**Exercise: choosing from crystals that contain hafnium by formation energy**

We searched among 12 crystals that contain hafnium for one with a formation energy of −0.46 eV/atom, within 0.10 eV/atom, calculating the formation energy of one candidate at a time with LDA in Quantum ESPRESSO.

From earlier calculations, the volume per atom was available for all candidates, as shown here.

```
candidate     structure  volume per atom (Å³)
CaHfCo5Ni5         Cmm2                  12.2
HfTiN2             C2/m                  10.2
HfTiAl4           F-43m                  15.9
ZrHfPb2O6          Pmm2                  13.9
ZrHfN2             R-3m                  11.4
HfTiTaN3           P3m1                  10.2
HfTaSi2            Pmmm                  15.8
HfN         zinc blende                  13.9
Zr2Hf3N5           R-3m                  11.3
HfNbC               R3m                  14.5
HfSnO4             Cmmm                  12.1
HfSi2              Fddd                  15.4
```

The choice was guided by earlier results for crystals that contain hafnium: among them, a larger volume per atom mostly came with a higher formation energy. The first candidate was HfTiTaN3, whose formation energy came out as −1.90 eV/atom. The last value fell short of the target, so ZrHfPb2O6, with its larger volume per atom of 13.9 Å³, was calculated next, giving −2.84 eV/atom. For ZrHfPb2O6, the result went the wrong way despite the rule of thumb. Clearly volume per atom was not all that mattered, and the search continued. Since the value was below the target, the search moved to a larger volume per atom with HfTiAl4, at 15.9 Å³, which gave −0.40 eV/atom. The result was within the tolerance of the target, which identified this crystal as the one sought.